The aim is to find, among 11 crystals of space group R3m that contain oxygen, one with a density of 7.1 g/cm³ within 0.2 g/cm³. Candidates are calculated one at a time with PBE in Quantum ESPRESSO. The table below gives the known mean atomic mass of every candidate.

```
candidate   mean atomic mass (u)
ZrAlIn2BO6                  41.3
AlCuSeO                     46.4
MgZn3CdO5                   41.3
Ga6BiPO14                   40.1
ScAlO3                      24.0
Ca3SiO5                     25.4
LiCNO                       12.2
Mg3SiO5                     20.1
ZnGaTlO4                    57.6
CaBi2O4                     74.6
MgAl2O4                     20.3
```

Among crystals of space group R3m that contain oxygen, a higher mean atomic mass has in earlier results mostly gone with a higher density. The search makes use of this.

The calculation for LiCNO, the first candidate, gives a density of 1.8 g/cm³.

Since the result is too low, CaBi2O4 is chosen next for its higher mean atomic mass of 74.6 u. The result is 7.0 g/cm³.

This matches the target of 7.1 g/cm³ within the tolerance, so the search is complete.